The aim is to find which of 11 crystals that contain titanium has a mean nearest-neighbour distance of 2.0789 Å, to within 0.0300 Å. The mean nearest-neighbour distance is calculated with rev-vdW-DF2 in VASP, one candidate at a time. Each candidate is listed below together with its mean atomic mass, which is already known.

\begin{tabular}{lrr}
\hline
candidate & structure & mean atomic mass (u) \\
\hline
TiP2O6F2 & P-3m1 & 22.16 \\
TiSbO3 & P4mm & 43.52 \\
TiPtSe4 & P-3m1 & 93.14 \\
TiVSnSe6 & P3m1 & 76.82 \\
TiPbCl6 & R3 & 58.47 \\
Zr2TiVS8 & P-3m1 & 44.81 \\
Ti2Mo2Te7Se & P3m1 & 104.98 \\
TiMoN2 & P-3m1 & 42.96 \\
TiWO4 & I-4m2 & 49.28 \\
TiS2 & CdI2 type & 37.33 \\
TiSi2SnC2 & P3m1 & 41.13 \\
\hline
\end{tabular}

In earlier results for crystals that contain titanium, a larger mean nearest-neighbour distance was mostly found where the mean atomic mass was higher. This relation, limited to crystals that contain titanium, is used to select candidates.

The first candidate is TiPtSe4, with a mean nearest-neighbour distance of 2.5492 Å. Since the result exceeds the target, TiPbCl6 is chosen next for its lower mean atomic mass of 58.47 u. Its value is 2.4165 Å. This is too high, so the next candidate has a lower mean atomic mass: TiSi2SnC2, with 41.13 u. It gives 2.0753 Å. The search therefore ends here, after three runs, with this crystal as the answer.